# Finding a crystal with a target Debye temperature among crystals of space group C2 that contain phosphorus

This section identifies a crystal among 9 crystals of space group C2 that contain phosphorus whose Debye temperature equals 440.55 K within 8.00 K. Each candidate is calculated in turn with PET-MAD-S 1.6 in UPET.

The table below gives the volume per atom of every candidate from earlier calculations.

\begin{tabular}{lr}
\hline
candidate & volume per atom (Å³) \\
\hline
Ga2In4Sb3As2P & 28.90 \\
Ga2In4Sb3P3 & 27.89 \\
Al5As2P3 & 21.44 \\
Cd2Si2AsP3 & 21.88 \\
Cd2Ge2AsP3 & 23.14 \\
Cd2Pb2Sb3P & 33.78 \\
Zn2Cu2SiSn3P8 & 20.96 \\
Cd2Ge2As3P & 24.52 \\
Cd2Sn2AsP3 & 26.19 \\
\hline
\end{tabular}

The choice of candidates follows a trend seen in earlier results for crystals of space group C2 that contain phosphorus. In these, a larger volume per atom usually comes with a lower Debye temperature. For Ga2In4Sb3P3, the first candidate, the calculation gives 257.77 K. The result lies below the target, which points to Al5As2P3 with its smaller volume per atom of 21.44 Å³. It yields 463.60 K. A linear estimate from the last two results places the target near a volume per atom of 22.16 Å³. The nearest remaining candidate, Cd2Si2AsP3 with 21.88 Å³, yields 354.08 K. The search does not yield a crystal. By the guiding rule and the computed results, a suitable crystal has a volume per atom above 21.44 Å³ and below 21.88 Å³. None of the candidates left untried meets this condition. The nearest value among the results belongs to Al5As2P3 and amounts to 463.60 K.